The aim is to find the pressure for which Nb3Co2NiRu6 (Pmm2) has a lattice parameter c of 11.2817 Å, to within 0.0080 Å. Calculations with PBE, carried out in VASP, serve this purpose. The set of permitted settings comprises 0, 4, 8 and 12 GPa and nothing beyond these.

A first calculation is carried out at 0 GPa and returns 11.3394 Å. It is known that pressure usually shortens the lattice parameters. As the value at this stage is too high, the search proceeds to 8 GPa, which gives 11.2326 Å.

Drawing a straight line through the two most recent runs gives an estimate of about 4.3 GPa. Of the available settings, 4 GPa lies nearest, and the run there gives 11.2849 Å. This value lies within the tolerance, and the search concludes.